## Pressure as a control parameter for the minimum direct gap of BN (P6_3/mmc)

Calculations at the GLLB-SC level with GPAW were used to find the pressure for which the minimum direct gap of BN (P6_3/mmc) equals 5.872 eV to within 0.030 eV. All calculations were performed on geometries previously relaxed with r2SCAN+rVV10. Runs can be performed only at the settings 0, 1.5, 3 and 4.5 GPa, and no intermediate values are accessible.

A value of 6.395 eV resulted from the initial run at 0 GPa. The first run sat at the edge of the available settings and exceeded the target. The search therefore moved inward to 1.5 GPa, where the result was 6.192 eV. A linear estimate from the previous two runs suggests 3.9 GPa. Accordingly, 4.5 GPa was chosen as the nearest available setting, yielding 5.862 eV. With this value, the target is reproduced within the tolerance, and the search was terminated.

The runs described above are summarized below in chronological order.

| pressure (GPa) | minimum direct gap (eV) |
|---|---|
| 0 | 6.395 |
| 1.5 | 6.192 |
| 4.5 | 5.862 |